The search concerns CsSO2F (Pnma): which biaxial strain in the (001) plane gives a mean nearest-neighbour distance of 1.8478 Å, within 0.0006 Å? It is carried out with PBEsol in Quantum ESPRESSO. Only the settings -3, -2, -1 and 0 % can be used for runs.

At 0 %, the first result is 1.8570 Å. So far the result is too high. It is known that stretching a crystal usually moves its atoms apart. The next setting was therefore -1 %, which gave 1.8524 Å.

A linear estimate from the last two runs puts the target near -2.0 %. The closest setting available is -2 %, which gives 1.8481 Å. The target is reached within the tolerance, and the search is stopped.